The search looks for the strain along [001] under uniaxial stress that brings the mean nearest-neighbour distance of Nb2CN (Pmmn) to 2.1950 Å within 0.0002 Å, using PET-OMat-S calculations in UPET. Calculations can be run at -2, -1, 0, +1 and +2 % and at no other settings.

Starting at +2 %, the result is 2.2014 Å.

So far the value is too high. Given that stretching a crystal usually moves its atoms apart, +1 % is run next and produces 2.1961 Å.

Continuing in the same direction to -1 % gives 2.1944 Å.

The linear estimate from the last two runs is about -0.3 %. The next run uses the nearest available setting, 0 %, and gives 2.1949 Å.

This is within the tolerance, so the search ends.